The aim here is to find the share of In replaced by Al at which the band gap of Ga5In3As8 (Cm) reaches 0.752 eV, within 0.070 eV. The calculations use LDA in CP2K. The settings available for the runs were 0, 33.3, 66.7 and 100 %, and no others.

The first run, at 66.7 %, gives 0.594 eV.

This is too low, but a single point does not show the direction, so we make a second run at 33.3 %. The result is 0.226 eV.

The last step went the wrong way, so we go to the other side, to 100 %. It gives 0.962 eV.

The search ends without a match. The target of 0.752 eV falls between the results for the neighbouring settings 66.7 % and 100 %, but both miss it by more than the tolerance. Of the two, 66.7 % comes closest with 0.594 eV, and a straight line between them meets the target at about 81 %.